Among 13 crystals that contain yttrium, which one has a density of states near the Fermi level of 0.55 states/eV per atom? The tolerance is 0.02 states/eV per atom. Candidates are calculated one after another with r2SCAN in VASP 6.6.1.

Earlier calculations provide one volume per atom per candidate. The table lists these values.

| candidate | structure | volume per atom (Å³) |
|---|---|---|
| YH2 | fluorite | 11.7 |
| YInN2 | P4/mmm | 13.8 |
| CaYFe2O5 | P4/mmm | 12.0 |
| Y2Mg3Cd5 | Amm2 | 24.2 |
| Y2Mg3Zn5 | Amm2 | 20.4 |
| Y3PbC | Pm-3m | 23.6 |
| YPb3 | Cu3Au type | 28.7 |
| Y3TiO6 | P-62m | 17.1 |
| YPdSn | half-Heusler | 24.1 |
| YB6 | Pm-3m | 9.8 |
| YSe | zinc blende | 32.4 |
| YAg2 | P6/mmm | 21.9 |
| YSb | rock salt | 30.0 |

Earlier results indicate a rule for crystals that contain yttrium. Those with a larger volume per atom mostly show a higher density of states near the Fermi level. The search relies on this rule.

The calculation for Y2Mg3Cd5 comes first. It yields 0.49 states/eV per atom. The result falls short of the target. So we choose YPb3, whose volume per atom is larger at 28.7 Å³. Its result is 0.56 states/eV per atom. The tolerance is met by this crystal. The search took two runs in total.